Goal: the biaxial strain in the (0001) plane that brings the density of BP (wurtzite) to 3.066 g/cm³, within 0.006 g/cm³. Each run is a calculation with LDA in CP2K. The setup allows runs at -1, -0.5, 0, +0.5 and +1 %, with no settings in between or beyond these.

At −0.5 % the result is 3.094 g/cm³. The value so far is too high. Since stretching a crystal usually lowers its density, the next run moves to 0 %, which gives 3.064 g/cm³. This meets the target of 3.066 g/cm³ within the tolerance, which ends the search. Interpolated between the runs, 3.066 g/cm³ exactly corresponds to roughly −0.033 %.